We have 12 films with (110) faces. We want one with an ionisation energy of 4.8 eV, give or take 0.1 eV. Each candidate is calculated separately with r2SCAN in VASP 6.6.1.

Earlier calculations already give the band gap for each candidate. The table shows them.

```
candidate     crystal structure    film  band gap (eV)
InN(110)            zinc blende   5.4 Å          0.753
CdSnAs2(110)              I-42d   8.6 Å          0.877
BSb(110)            zinc blende   3.7 Å          0.962
Mg2C(110)          antifluorite  15.3 Å          0.940
Cd3SeS2(110)             Cmc2_1  12.6 Å          1.957
ZrTiO4(110)                C2/m   7.4 Å          3.721
ZnTe(110)           zinc blende  17.1 Å          2.053
AlN(110)              rock salt  15.7 Å          1.654
Li2VO2F(110)               C2/m   7.9 Å          0.638
CuI(110)            zinc blende  10.5 Å          2.024
Na2Se(110)         antifluorite   4.8 Å          2.648
Si2N2O(110)              Cmc2_1   4.7 Å          3.956
```

We can lean on earlier results for films with (110) faces. In those, the ionisation energy is mostly higher where the band gap is larger. So we pick candidates with that in mind.

The search begins with Mg2C(110). Its ionisation energy is 4.1 eV. We fell short. So we pick AlN(110), which has a larger band gap of 1.654 eV. The result is 4.7 eV. That result falls inside the tolerance. The search ends here with this crystal, after two runs.